Selecting a crystal by longitudinal speed of sound from crystals of 5 elements

To find which of 11 crystals of 5 elements has a longitudinal speed of sound of 3.781 km/s within 0.100 km/s, I calculated the candidates one by one using UPET 0.3.1 at the PET-MAD-S 1.6 level. For each candidate, the volume per atom was already available from earlier calculations. These values are as follows.

\begin{tabular}{lrr}
\hline
candidate & structure & volume per atom (Å³) \\
\hline
Al3Ga2InSb4P2 & C2 & 26.87 \\
Al2Ga3InP3N3 & P31m & 15.85 \\
AlIn4SbAsP3 & Pm & 26.84 \\
ZnCd3TeSeS2 & Pm & 26.90 \\
Mg2ZnHgTe3S & Pmm2 & 29.82 \\
AlGaIn3As2P3 & Cm & 24.49 \\
Zn3Al3SbAs2Se3 & Cm & 23.93 \\
AlGaIn2Bi2As2 & Pmm2 & 30.09 \\
Ta2WMoCN & P2/m & 12.90 \\
Y2Sc4AlGaN8 & P1 & 11.72 \\
YSc4Al2InN8 & Cm & 13.92 \\
\hline
\end{tabular}

Earlier results for crystals of 5 elements show that those with a larger volume per atom mostly have a lower longitudinal speed of sound, and I used this to guide the choice.

1. I began with Mg2ZnHgTe3S, which gave 3.557 km/s.
2. To bring the value up, I chose ZnCd3TeSeS2, whose volume per atom is smaller at 26.90 Å³. Its result was 3.780 km/s.

Its value matches the target of 3.781 km/s within the tolerance, so this is the crystal I was looking for.